Which of these 16 crystals that contain sulfur has a band gap of 1.326 eV, within 0.100 eV? The band gap is calculated for one candidate at a time with r2SCAN in GPAW 26.7.0.

From earlier calculations, we already know the mean nearest-neighbour distance of every candidate. The table lists them.

| candidate | mean nearest-neighbour distance (Å) |
|---|---|
| In2TeS (R-3m) | 2.917 |
| Cu3SbS4 (P-43m) | 2.395 |
| NbCu3S2O2 (Cmm2) | 2.101 |
| Li2Ga2TeS3 (C2) | 2.373 |
| Y2SO2 (P-3m1) | 2.385 |
| Y2BeP2S (P-6m2) | 2.392 |
| TlBiS2 (R-3m) | 2.935 |
| Cs2S3 (Cmc2_1) | 2.636 |
| ZnCd3Se2S2 (P3m1) | 2.513 |
| NbMoS3 (P2_1/m) | 2.420 |
| Hg2SeS (P3m1) | 2.605 |
| NbS (WC type) | 2.523 |
| Zn6Te5S (P31m) | 2.509 |
| BeCd2SeS2 (P3m1) | 2.345 |
| ZrTiSn2S8 (C2/m) | 2.500 |
| MgZn3Se2S2 (Cmm2) | 2.388 |

In earlier results for crystals that contain sulfur, the band gap was mostly smaller where the mean nearest-neighbour distance was larger. This helps decide which candidate to try.

The search opens with NbCu3S2O2, whose band gap is 1.529 eV.

Since the result is too high, we turn to BeCd2SeS2, which has a larger mean nearest-neighbour distance (2.345 Å). It gives 1.417 eV.

At 1.417 eV, BeCd2SeS2 meets the target.